Finding the biaxial strain in the (001) plane at which SiC (Amm2) reaches a set mean nearest-neighbour distance

Using PBE in SIESTA, I search for the biaxial strain in the (001) plane that gives SiC (Amm2) a mean nearest-neighbour distance of 1.8240 Å, with a tolerance of 0.0010 Å. Calculations can be run at 0, +1, +2 and +3 %, but not at values in between or beyond these.

My first run is at +1 % and gives 1.8178 Å. So far the result has been too low. Stretching a crystal usually moves its atoms apart, which is why I chose +2 % for the next run. The result was 1.8244 Å. With that, the target is met and no further runs are needed. By interpolation between runs, the setting for exactly 1.8240 Å is about +1.94 %.